The aim is to find the biaxial strain in the (001) plane that brings the volume per atom of Cs2PtCl6 (Fm-3m) to 29.663 Å³, within 0.050 Å³. Each run is a PBEsol calculation in VASP 6.6.1. For reference, the available settings are -1.5, -0.75, 0, +0.75 and +1.5 %, and no others.

The first run, at 0 %, gives 29.442 Å³. It is known that stretching a crystal usually gives it more volume. With the current value too low, the next setting to try is +1.5 %, which yields 29.939 Å³. A linear estimate based on the two most recent runs points to about +0.67 %. Running at the nearest setting, +0.75 %, gives 29.693 Å³. The value is now close enough to 29.663 Å³, and the search ends after three runs.